Which of 11 crystals that contain cadmium had a longitudinal speed of sound of 4.2 km/s, within 0.1 km/s? The longitudinal speed of sound was calculated for one candidate at a time with revPBE+D3(BJ) in CP2K. The table below shows the mean nearest-neighbour distance for every candidate, taken from earlier calculations.

```
candidate,structure,mean nearest-neighbour distance (Å)
CdSe,zinc blende,2.641
CdTe,zinc blende,2.810
Cd3Hg2SeS4,R3m,2.549
Cd2TeSe,P-4m2,2.696
Zn2Cd3SeS4,R3m,2.441
Cd4Te3Se,P-43m,2.720
Cd2SeS,P-4m2,2.565
Cd4TeSe3,P-43m,2.670
Cd2HgTe2Se,I-4m2,2.738
Cd2HgSe2S,I-4m2,2.596
Cd5TeSe4,I-4m2,2.666
```

This rule held for crystals that contain cadmium in earlier results: those with a larger mean nearest-neighbour distance mostly had a lower longitudinal speed of sound. It shaped the order of the search.

First came Cd2SeS, and its longitudinal speed of sound turned out to be 3.7 km/s. Since the value was below the target, Zn2Cd3SeS4 was tried next, with a smaller mean nearest-neighbour distance of 2.441 Å. The result was 4.2 km/s. With that result, the search had found its crystal after two runs.